We want a lattice parameter a of 6.45 Å for ZrS2 (P2_1/c), within 0.01 Å. The setting to change is the share of S replaced by Se. All runs are r2SCAN calculations in the unnamed code. We can only run the calculation at 0, 37.5, 62.5, 75 and 100 %. No other settings are available.

The first setting is 75 %. It gives 6.35 Å. Too low. With only one point, the direction is unclear. A run at 62.5 % gives 6.33 Å.

The result moved further from the target. A run on the other side, at 100 %, gives 6.45 Å. This is close enough to 6.45 Å. The search ends after three runs.

Each run is shown below, in the order in which it was made.

```
share replaced (%)  a (Å)
75                   6.35
62.5                 6.33
100                  6.45
```